## Picking a crystal from crystals that contain zinc by its minimum direct gap

I looked for a crystal among 13 crystals that contain zinc with a minimum direct gap of 3.721 eV, give or take 0.100 eV. Each candidate was calculated in turn with HSE06 in the unnamed code. All structures come from an earlier relaxation with r2SCAN.

I had the mean atomic mass for every candidate beforehand. Here it is:

| candidate | structure | mean atomic mass (u) |
|---|---|---|
| ZnTe | P6_3mc | 96 |
| Zn2SeS | I-42d | 60 |
| CaZnO2 | P-4m2 | 34 |
| MgZnO2 | P-4m2 | 30 |
| Zn2Cd3Te5 | R3m | 111 |
| ZnCdSe2 | R3m | 84 |
| ZnO | P6_3mc | 41 |
| ZnGaCuSe3 | Cm | 73 |
| ZnCd5S6 | P3m1 | 68 |
| ZnCd5Se6 | P3m1 | 92 |
| ZnAu2SnS4 | I-42m | 88 |
| Zn2CdS3 | Imm2 | 57 |
| ZnAu2SiSe4 | I-4 | 100 |

The choice follows a trend seen earlier among crystals that contain zinc, where a higher mean atomic mass mostly goes with a smaller minimum direct gap.

For ZnCdSe2, the first one I calculated, the minimum direct gap is 1.679 eV. Too low. I moved to MgZnO2, whose mean atomic mass is lower at 30 u, and got 3.696 eV. This crystal fits the target within the tolerance, and I stopped the search after two runs.